The strain normal to the plane of AlGa5AsP5 (Cm) is to be brought to −0.327 %, within 0.070 %, by choosing the biaxial strain in the (001) plane. The calculations use VASP with LDA. Calculations can be done at -1, -0.5, +0.5 and +1 % and at no other setting.

The search begins at +1 %, with a result of −0.701 %. It is known that a crystal that is stretched in a plane usually gets thinner across it. With the current value too low, the search continues at +0.5 %, which yields −0.357 %. This is within the tolerance, and the search ends.